For ZrSiGe2O8 (Cmmm), we look for the biaxial strain in the (001) plane that brings the in-plane stress to 3.4 GPa, within 0.6 GPa. Each setting is calculated with PET-MAD-S 1.6+D3(BJ), using UPET 0.3.1. The available settings are -1.6, -0.8, +0.8 and +1.6 %. Runs at other values are not possible.

We start at -0.8 % and obtain -3.4 GPa. Current value: too low. Because more stretching needs more tensile stress, the search moves toward +0.8 %. Result: 3.1 GPa. That is close enough to the target 3.4 GPa, and the search ends after two runs.